The strain along [001] under uniaxial stress at which the volume per atom of GaIn2Sb3 (Pm) comes to 34.20 Å³, within 0.06 Å³, is sought. Calculations were performed with PET-OMat-S in UPET 0.3.1. No settings other than -3, -1.5, 0, +1.5 and +3 % were considered in the calculations.

The search is started at −1.5 %, where 34.02 Å³ is obtained. The next run used 0 %, which gave 34.32 Å³. This setting was chosen on the side indicated by physics, since stretching a crystal usually gives it more volume and the preceding value was too low. Although 34.20 Å³ is bracketed by the results for −1.5 % and 0 %, which are neighbouring settings, neither result is close enough to it. No finer setting is available. The best result is 34.32 Å³, for 0 %, and linear interpolation puts the target at about −0.6 %.